The question is which strain along [010] under uniaxial stress brings the minimum direct gap of Ge4TeSe2S (Pm) to 1.896 eV, within 0.010 eV. It is answered by PBE0@PBE calculations carried out with GPAW 26.7.0. The crystal structures had been relaxed with rev-vdW-DF2 before these calculations. Runs are available at -3, -2, -1 and 0 % and at no intermediate or further settings.

A first run at 0 % results in 1.771 eV. With the first run at the edge of the range giving too low a value, the search could only move in one direction. −2 % was therefore used next and gave 1.901 eV.

This is sufficiently close to the target of 1.896 eV, so the search ends after two runs. By interpolation between the runs, the value 1.896 eV corresponds to about −1.92 %.